Finding a crystal with a given minimum direct gap among crystals of three elements

Which of 12 crystals of three elements has a minimum direct gap of 3.390 eV, within 0.100 eV? The minimum direct gap is calculated for one candidate at a time with PBE in SIESTA. Before these calculations, the structures were relaxed with PBEsol. Known values of mean atomic mass for all candidates:

| candidate | mean atomic mass (u) |
|---|---|
| AlGa2Sb3 (Imm2) | 89 |
| MgZnO2 (Cmmm) | 30 |
| LuNbO4 (I4_1/amd) | 55 |
| Pb3Te2Se (Immm) | 159 |
| SrSnO3 (cubic perovskite) | 51 |
| SiGe3O8 (R-3) | 31 |
| Sc3Al5N8 (Cm) | 24 |
| Cd8Te3Se5 (P3m1) | 105 |
| GaIn2N3 (Cmc2_1) | 57 |
| Zn3CdO4 (Cm) | 47 |
| MgRh2O4 (spinel) | 42 |
| SiPbP2 (P3m1) | 74 |

The choice follows a trend from earlier results for crystals of three elements: where the mean atomic mass is higher, the minimum direct gap is mostly smaller. The first calculation, for AlGa2Sb3, gives a minimum direct gap of 0.529 eV. To raise the value, the next choice has a lower mean atomic mass: Sc3Al5N8, with 24 u, giving 3.425 eV. This crystal is the one that was looked for, so the search ends after two runs.